Calculations with PBEsol in VASP 6.6.1 are used to find the pressure that gives NiPdSiGe (Pm) a density of 8.4 g/cm³, with a tolerance of 0.1 g/cm³. Runs are available at 0, 3, 6 and 9 GPa and at no intermediate or further settings.

The run at 0 GPa is the first and gives 8.0 g/cm³. The result so far is too low. Since pressure raises the density, the next run used 3 GPa, which gave 8.1 g/cm³. The last step went in the right direction but not far enough, so the next run is at 9 GPa. It gives 8.4 g/cm³. This meets the target within the tolerance. The search stops here, with three runs made in total.